This page records a search for the number of layers that brings the band gap of WSeS (P-3m1) to 1.30 eV (tolerance 0.03 eV), using HSE06@PBE as implemented in GPAW. Structural relaxation was carried out beforehand with PBE+D3(BJ), and the resulting structures were used without further change. Only the following settings can be computed: 1, 2, 3 and 4 layers.

The search begins at 3 layers, where the result is 1.38 eV. The value is too high. To establish which way to move, a further run is made at 2 layers, with the result 1.59 eV. Reversing direction to 4 layers gives 1.31 eV, as the previous step had led away from the target. As this lies within the tolerance around the target value, 1.30 eV, the search stops here after three runs.